At which biaxial strain in its plane does the mean nearest-neighbour distance of WMoTe4 (single layer) come to 2.726 Å, within 0.001 Å? This is determined here by calculations with PBEsol, carried out in VASP 6.6.1. Runs can be performed at -1, 0, +1 and +2 %, and at no settings in between.

The search begins at +1 %, with a result of 2.730 Å.

At this point the result is too high. It is known that stretching a crystal usually moves its atoms apart. This points the search toward -1 %, where the value is 2.721 Å.

A linear estimate from the last two results places the target near +0.1 %, so the next run is at 0 %, the closest available setting. It yields 2.726 Å.

That value is close enough to the target of 2.726 Å, and no further runs are needed.